At which biaxial strain in the (100) plane does the volume per atom of Zr2SiGeO8 (I-4) come to 10.49 Å³, within 0.02 Å³? This was answered with PET-OMat-S+D3(BJ) calculations in UPET. Runs were possible only at -2, -1, 0, +1 and +2 %.

The search started at 0 %, which gave 10.24 Å³. The value so far was too low. Since stretching a crystal usually gives it more volume, the next run used +1 %, which gave 10.36 Å³. A straight line through the two latest runs gave about +2.1 % for the target, so the next run was at +2 %, the closest available. It gave 10.48 Å³. This was close enough to 10.49 Å³ to end the search. In total it took three runs.